On the pressure required for a given mean nearest-neighbour distance of TiWO5 (I4mm)

The task is to find the pressure at which the mean nearest-neighbour distance of TiWO5 (I4mm) reaches 1.843 Å, within 0.001 Å. This is answered by calculations with vdW-DF-cx in SIESTA. The settings for which runs can be made are limited to 0, 1.5, 3 and 6 GPa. Values between or beyond these cannot be calculated.

A first run is made at 1.5 GPa. It gives 1.848 Å.

It is known that pressure usually brings the atoms closer together. As the value so far is too high, the next setting lies on the side this indicates, and the run at 3 GPa gives 1.843 Å.

This result is acceptable within the tolerance, which ends the search.